This search concerns SnS2 (Fd-3m). We want the biaxial strain in the (001) plane at which its mean nearest-neighbour distance is 2.584 Å, within 0.001 Å. All runs use PET-OMat-S in UPET. Only the settings 0, +0.75, +1.5 and +2.25 % can be used for the runs.

The search starts at 0 %, with a result of 2.602 Å. Our first run took an end setting. The value came out too high. So we can only move in one direction. We try +1.5 % and get 2.590 Å.

A straight line through the last two points crosses the target near +2.25 %. The closest setting we can run is +2.25 %. It gives 2.583 Å. We are close enough to 2.584 Å now, so we stop. In total we made three runs.